Among 9 crystals that contain lithium, a crystal with a maximum zone-centre phonon frequency without LO shift of 424.21 cm⁻¹ (tolerance 3.00 cm⁻¹) is sought. Each candidate is calculated separately with r2SCAN+D3(BJ) in GPAW 26.7.0.

The mean nearest-neighbour distance of each candidate, known from earlier calculations, is listed below.

```json
[
  {"candidate": "Li2Te", "structure": "antifluorite", "mean nearest-neighbour distance (Å)": 2.80},
  {"candidate": "Li2Se", "structure": "antifluorite", "mean nearest-neighbour distance (Å)": 2.58},
  {"candidate": "LiPSe2", "structure": "C2/m", "mean nearest-neighbour distance (Å)": 2.38},
  {"candidate": "LiAlS2", "structure": "P3m1", "mean nearest-neighbour distance (Å)": 2.22},
  {"candidate": "LiInS2", "structure": "I-42d", "mean nearest-neighbour distance (Å)": 2.43},
  {"candidate": "LiInS2", "structure": "P3m1", "mean nearest-neighbour distance (Å)": 2.40},
  {"candidate": "Li2AuAs", "structure": "Heusler", "mean nearest-neighbour distance (Å)": 2.67},
  {"candidate": "Li2S", "structure": "antifluorite", "mean nearest-neighbour distance (Å)": 2.45},
  {"candidate": "Li2CuAs", "structure": "Heusler", "mean nearest-neighbour distance (Å)": 2.56}
]
```

Earlier results for crystals that contain lithium show that those with a larger mean nearest-neighbour distance mostly have a lower maximum zone-centre phonon frequency without LO shift. This guides the choice of candidates. The first candidate is LiInS2 (I-42d). Its maximum zone-centre phonon frequency without LO shift is 392.68 cm⁻¹. To raise the result, LiInS2 (P3m1) is chosen, whose mean nearest-neighbour distance is smaller (2.40 Å). Its value is 425.30 cm⁻¹. The result agrees with the target of 424.21 cm⁻¹ within the tolerance. This crystal is therefore the one sought, found after two runs.